Using FLEUR with PBE, I looked for the number of layers at which the minimum direct gap of SnPbO2 (P4/nmm) came to 1.77 eV, allowing a deviation of 0.01 eV. The structures were not relaxed in these runs, as that had already been done with rev-vdW-DF2. I was limited to runs at 1, 2, 3 and 4 layers, so no intermediate settings were tried.

The starting point was 1 layer, and the run there gave 2.64 eV. The result from the first run, made at an end setting, was too high. Because no setting existed past that end, the search could only continue in one direction, and 2 layers gave 2.26 eV.

Right direction, not far enough. The next run, further along at 3 layers, gave 1.77 eV. The result was within the tolerance, which ended the search after three runs.

Here are all the runs described above, in the order I ran them:

```json
[
  {"layers": 1, "minimum direct gap (eV)": 2.64},
  {"layers": 2, "minimum direct gap (eV)": 2.26},
  {"layers": 3, "minimum direct gap (eV)": 1.77}
]
```